This section shows how the biaxial strain in the (0001) plane needed for a volume per atom of 18.05 Å³ in Ce2SO2 (P-3m1) can be found by calculation. We accept a deviation of 0.03 Å³ and use PBEsol in VASP 6.6.1. In the present case, a calculation can be run at 0, +1, +2 and +3 % only.

We begin at 0 % and obtain 17.61 Å³. The value so far is too low. We know that stretching a crystal usually gives it more volume, so the next setting to try is +2 %. It gives 18.04 Å³. The value agrees with the target of 18.05 Å³ within the tolerance, which concludes the search after two runs.